Reaching a target mean nearest-neighbour distance for InS (single layer) by adjusting the share of S replaced by Te

Which share of S replaced by Te gives InS (single layer) a mean nearest-neighbour distance of 2.64 Å? We accept any result within 0.02 Å. To find out, we run PBE calculations in GPAW. Keep in mind that only a few settings are available. They are 0, 25, 50, 75 and 100 %.

First we try 75 %. We obtain 2.72 Å.
This value is too high. One run does not tell us which way to go. So we make a second run at 50 %, which gives 2.64 Å.
This is within the tolerance. So the search stops here.